Question: which of 9 crystals of space group Immm has a linear thermal expansion coefficient at 300 K of 28.8 ×10⁻⁶/K, within 0.9 ×10⁻⁶/K? The linear thermal expansion coefficient at 300 K is calculated one candidate at a time with PBEsol in VASP.

From earlier calculations, the shear modulus of each candidate is known:

| candidate | shear modulus (GPa) |
|---|---|
| FeW2B2 | 214.76 |
| Li9BiSb2 | 26.29 |
| Ba2CuO3 | 41.34 |
| Sn3PbO8 | 73.58 |
| Al8Ru3Os | 134.65 |
| ZrTa2C3 | 217.56 |
| Rb6TeSe2 | 6.46 |
| Ba5Se4S | 23.33 |
| SiGe3O8 | 146.89 |

For crystals of space group Immm, earlier results link shear modulus and linear thermal expansion coefficient at 300 K: where the shear modulus is higher, the linear thermal expansion coefficient at 300 K is mostly smaller. This sets the order of the search. Starting with Sn3PbO8: 4.0 ×10⁻⁶/K. Below target. Next is Rb6TeSe2, with a lower shear modulus of 6.46 GPa: 28.6 ×10⁻⁶/K. This crystal matches the target within the tolerance, which ends the search after two runs.